At which share of S replaced by Se does the mean nearest-neighbour distance of NbCu3S4 (P-43m) reach 2.3804 Å, within 0.0050 Å? This is answered by calculations with PBE in the unnamed plane-wave code. For this question, the available settings are 0, 25, 50, 75 and 100 % only.

The first run, at 25 %, gives 2.3483 Å. The result falls short of the target, but from one run alone the direction of change is unknown. A second run at 50 % gives 2.3665 Å. The last two results, joined by a straight line, meet the target at about 69 %. At 75 %, the available setting closest to this, the result is 2.3799 Å. The result lies within the tolerance of the target value, and the search stops after three runs.